## On the strain along [1-100] under uniaxial stress required for a prescribed density of Ta5VN6 (P-6)

The question addressed here is at which strain along [1-100] under uniaxial stress the density of Ta5VN6 (P-6) reaches 13.173 g/cm³, within 0.006 g/cm³. It is answered by PBEsol calculations in VASP 6.6.1. Runs can be performed at -0.5, 0, +0.5 and +1 % and at no other settings.

At 0 %, the first calculation yields 13.193 g/cm³. The current value is too high. It is known that stretching a crystal usually lowers its density. The search therefore moves to +0.5 %, which yields 13.161 g/cm³. Neither 0 % nor +0.5 % gives a result within the tolerance, although they are neighbouring settings and the target, 13.173 g/cm³, lies between their results. The closest result is 13.161 g/cm³, for +0.5 %. A linear estimate places the target at about +0.31 %.